At what share of Ge replaced by Si does the estimated Vickers hardness of Ge3N4 (I-43d) reach 24.52 GPa, within 0.50 GPa? Calculations with PET-OMat-S+D3(BJ) in UPET are used to answer this. Calculations are available only at 0, 16.7, 50, 83.3 and 100 %.

A first calculation at 16.7 % gives 16.23 GPa. Being below the target, this result alone does not show which way to move. A run at 50 % gives 19.16 GPa. The target is not yet reached in this direction. At 100 %, further on, the value is 24.54 GPa. The result lies within the tolerance, so the search stops here.